One candidate at a time, mBJ calculations in VASP give the effective hole mass of 12 crystals of space group Cm until one reaches 1.58 mₑ, within 0.05 mₑ. All crystals were relaxed with PBEsol first.

Candidates and their minimum direct gap, from earlier calculations:

| candidate | minimum direct gap (eV) |
|---|---|
| NaLiAs2Se4 | 0.74 |
| Zn3HgTe4 | 1.53 |
| YSc3InN5 | 2.10 |
| Al3Ga2InN6 | 3.57 |
| Al5GaSb4P2 | 1.10 |
| In2Cd3SnO8 | 2.01 |
| MgZn3Hg2Te6 | 1.31 |
| MgZn3Hg2Se6 | 1.48 |
| AlGa3In2Sb6 | 0.63 |
| MgZn3Hg2S6 | 2.15 |
| Y2Al3GaN6 | 3.79 |
| Zn3HgS4 | 2.47 |

Among crystals of space group Cm, those with a larger minimum direct gap mostly have a larger effective hole mass, according to earlier results. The choice follows that. Zn3HgS4 comes first, with an effective hole mass of 0.69 mₑ. Below target, so Al3Ga2InN6 is chosen for its larger minimum direct gap of 3.57 eV. It yields 0.73 mₑ. Too low. A crystal with a larger minimum direct gap comes next: Y2Al3GaN6, at 3.79 eV. It gives 1.58 mₑ. This is the crystal that was looked for.